Which of 9 crystals that contain gallium has a minimum direct gap of 0.7 eV, within 0.1 eV? The minimum direct gap is calculated with SCAN in VASP, one candidate at a time. Geometries come from a prior relaxation with HSE06.

Already known for all candidates is the mean atomic mass:

| candidate | mean atomic mass (u) |
|---|---|
| Al3Ga3Sb2As3P (Cm) | 66 |
| GaCuSe2 (R-3m) | 73 |
| GaCuS2 (R-3m) | 49 |
| ScAlGa2O6 (C2/m) | 31 |
| Sc5GaN6 (C2/m) | 32 |
| AlGa3Ag4Se8 (C2) | 81 |
| AlGa3Ag4S8 (C2) | 58 |
| AlGa3Ag4Te8 (C2) | 106 |
| GaCuO2 (R-3m) | 41 |

For crystals that contain gallium, earlier results link a higher mean atomic mass mostly to a smaller minimum direct gap. The search uses this to choose candidates.

The first candidate is AlGa3Ag4Se8, with a minimum direct gap of 0.9 eV.

Too high. Next is AlGa3Ag4Te8, whose mean atomic mass is higher at 106 u, giving 0.7 eV.

With the result inside the tolerance of the target, this crystal is the one sought. The search took two runs.